### NbCoPb (half-Heusler): choosing the biaxial strain in the (110) plane to reach a given minimum optical phonon frequency

At what biaxial strain in the (110) plane does the minimum optical phonon frequency of NbCoPb (half-Heusler) come to 170.3 cm⁻¹, within 2.0 cm⁻¹? Calculations with PBEsol in VASP provide the answer. I could run the calculations only at the following settings: 0, +1.5, +3 and +4.5 %.

At 0 %, the first calculation yielded 182.2 cm⁻¹. At the extreme setting used first, the result came out too high. This left settings on one side only, and the following run, at +1.5 %, gave 169.8 cm⁻¹. This is within the tolerance, so the search ended there after two runs.